**Which of the crystals that contain zirconium has the wanted volume per atom**

PBEsol calculations in VASP are used to find, among 16 crystals that contain zirconium, one with a volume per atom of 13.44 Å³. A result within 0.30 Å³ counts as a match. Candidates are calculated one by one.

For all candidates, the mean atomic mass is known in advance. It is listed here.

```json
[
  {"candidate": "ZrCoSi2", "structure": "Pmn2_1", "mean atomic mass (u)": 51.58},
  {"candidate": "ZrHfCo4SiGe3", "structure": "Amm2", "mean atomic mass (u)": 75.14},
  {"candidate": "Zr2HfTiN4", "structure": "Cmme", "mean atomic mass (u)": 58.10},
  {"candidate": "Zr5Al2C3", "structure": "R-3m", "mean atomic mass (u)": 54.61},
  {"candidate": "ZrMoN2", "structure": "R-3m", "mean atomic mass (u)": 53.80},
  {"candidate": "ZrHf2O6", "structure": "P-3m1", "mean atomic mass (u)": 60.47},
  {"candidate": "ZrHfNb2W2", "structure": "Imm2", "mean atomic mass (u)": 137.20},
  {"candidate": "Zr4Ag4Si3Ge5", "structure": "I4mm", "mean atomic mass (u)": 77.74},
  {"candidate": "Zr2HfNbSi4", "structure": "Pmm2", "mean atomic mass (u)": 70.77},
  {"candidate": "Zr4CoIr3Sb4", "structure": "P-43m", "mean atomic mass (u)": 123.96},
  {"candidate": "ZrMn2GeO6", "structure": "R3", "mean atomic mass (u)": 36.97},
  {"candidate": "ZrHfZn", "structure": "I4mm", "mean atomic mass (u)": 111.70},
  {"candidate": "ZrWN2O2", "structure": "C2/m", "mean atomic mass (u)": 55.85},
  {"candidate": "Zr2TiSnO8", "structure": "C222", "mean atomic mass (u)": 39.75},
  {"candidate": "ZrAlWC", "structure": "P-3m1", "mean atomic mass (u)": 78.51},
  {"candidate": "ZrInNi4", "structure": "F-43m", "mean atomic mass (u)": 73.47}
]
```

Earlier results for crystals that contain zirconium show that a higher mean atomic mass mostly goes with a larger volume per atom. This guides the choice of candidates. The first candidate is ZrMn2GeO6. Its volume per atom comes out at 10.89 Å³. This is too low. A crystal with a higher mean atomic mass is next: ZrHf2O6, with 60.47 u. It gives 10.64 Å³. The run for ZrHf2O6 went the wrong way. The mean atomic mass evidently does not settle the outcome by itself. Since the value is too low, the search moves to ZrAlWC, whose mean atomic mass is higher at 78.51 u. Its result is 14.79 Å³. The last two points, joined by a straight line, reach the target near a mean atomic mass of 72.64 u. ZrInNi4 is the nearest candidate left (73.47 u). It gives 13.27 Å³. The search ends with this crystal, after four runs. Its result is within the tolerance.